The task is to find the pressure for which the entropy at 298 K of PbTiO3 (P4mm) equals 24.4 J/(K·mol of atoms), allowing 0.1 J/(K·mol of atoms). Runs are done with PBEsol in VASP. Calculations are limited to the settings 0, 5, 10 and 20 GPa.

Starting at 0 GPa gives 24.8 J/(K·mol of atoms). An end setting was used first and its value is too high. Only one side is left to search, and 10 GPa comes next, with 24.4 J/(K·mol of atoms). Inside the tolerance, so search finished. Total: two runs.